This section searches 10 crystals of space group I-4 that contain arsenic for a formation energy of -0.275 eV/atom, with a tolerance of 0.030 eV/atom. The formation energy is calculated for each candidate in turn, with r2SCAN in VASP.

Earlier calculations provide the mean nearest-neighbour distance for all candidates, shown in the table.

```
candidate,mean nearest-neighbour distance (Å)
AlIn2AsN4,2.002
MgHgGe2As4,2.490
BeHgSn2As4,2.421
Al4As2PN,2.125
MgHgPb2As4,2.651
Be2GeSnAs4,2.330
AlAsS4,2.195
GaAsS4,2.198
BAsO4,1.508
InAsS4,2.228
```

For crystals of space group I-4 that contain arsenic, earlier results suggest that the formation energy is mostly higher where the mean nearest-neighbour distance is larger. The choice of candidates follows this trend. The calculation for GaAsS4, the first candidate, gives -0.363 eV/atom. That is too low, so a crystal with a larger mean nearest-neighbour distance comes next: InAsS4, whose mean nearest-neighbour distance is 2.228 Å. It gives -0.331 eV/atom. Since the value is too low, the search turns to a larger mean nearest-neighbour distance, choosing BeHgSn2As4 (2.421 Å). It gives -0.131 eV/atom. Joining the last two results with a straight line points to a mean nearest-neighbour distance of roughly 2.282 Å. Of those left, Be2GeSnAs4, at 2.330 Å, is nearest. It gives -0.244 eV/atom. The search ended without a match. Judging by the results so far and the rule that guided the search, the wanted crystal should have a mean nearest-neighbour distance between 2.228 Å and 2.330 Å, but none of the untried candidates falls in that range. The closest result was that of Be2GeSnAs4, at -0.244 eV/atom.